The task is to find, among 14 crystals that contain caesium, a crystal with a maximum zone-centre phonon frequency without LO shift of 285 cm⁻¹, within 10 cm⁻¹. Candidates are calculated one after another with PET-OMat-S in UPET. The mean atomic mass is already known for each candidate and is listed below.

| candidate | structure | mean atomic mass (u) |
|---|---|---|
| Cs4PBr | R-3m | 107.09 |
| Cs2KLiCl4 | P4mm | 56.71 |
| Cs2LiLaCl6 | Fm-3m | 62.44 |
| Cs4SnPbSe6 | Cm | 110.95 |
| CsPbBr3 | Pnma | 115.96 |
| Cs2Sn2Br3Cl3 | Pmmm | 84.93 |
| Cs2Ba3Sr3 | R3m | 117.58 |
| CsLaTi2Se6 | P-6m2 | 84.14 |
| CsNaGeAs2 | Ima2 | 75.67 |
| Cs5Ag3 | P3m1 | 123.52 |
| CsRbSnCl6 | F-43m | 61.09 |
| CsYV2O6 | P4/mmm | 41.97 |
| Cs2HfPCl | P-6m2 | 102.15 |
| CsRbCl8 | Pc | 50.20 |

In earlier results for crystals that contain caesium, the mean atomic mass and the maximum zone-centre phonon frequency without LO shift mostly move in opposite directions: a higher mean atomic mass goes with a lower maximum zone-centre phonon frequency without LO shift. This is used to select the next candidate.

1. For CsYV2O6, taken first, the result is 766 cm⁻¹.
2. Too high. We move to a higher mean atomic mass and take Cs5Ag3, whose mean atomic mass is 123.52 u. The result is 82 cm⁻¹.
3. From the last two results, a linear estimate places the target near a mean atomic mass of 99.32 u. Cs2HfPCl, with 102.15 u, is the nearest candidate left and gives 292 cm⁻¹.

Since this is within the tolerance, this crystal is the one that was looked for.